### Searching crystals that contain selenium for a given longitudinal speed of sound

The goal: among 10 crystals that contain selenium, find a longitudinal speed of sound of 3.6 km/s. Within 0.1 km/s is fine. The longitudinal speed of sound comes from PET-MAD-S 1.6, run in UPET, candidate by candidate. The table lists the mean atomic mass for each candidate. We have those numbers already.

```
candidate  structure  mean atomic mass (u)
Cd4SeS3        P-43m                  78.1
TlCuSeS         Pmm2                  94.7
TlAgSe2        I-42d                 117.5
MgSnTeSe      P4/mmm                  87.4
La2SeNF         C2/m                  78.0
CdPbSe2       Pmn2_1                 119.4
ScBSe3         I-4m2                  58.5
InSe       rock salt                  96.9
GaCuSe2        I-42d                  72.8
ScBSe3          R-3c                  58.5
```

Earlier results for crystals that contain selenium show a pattern. Those with a higher mean atomic mass mostly have a lower longitudinal speed of sound. We use that to pick the next candidate.

1. First candidate: Cd4SeS3. Result: 3.9 km/s.
2. Too high. So next we want a higher mean atomic mass. That's MgSnTeSe, at 87.4 u. It gives 4.0 km/s.
3. The rule of thumb didn't hold for MgSnTeSe. Its result is further from the target. The mean atomic mass alone doesn't decide it. We carry on. With the value too high, the next choice is InSe, whose mean atomic mass of 96.9 u is higher. The calculation gives 3.6 km/s.

This crystal fits. The search ends here.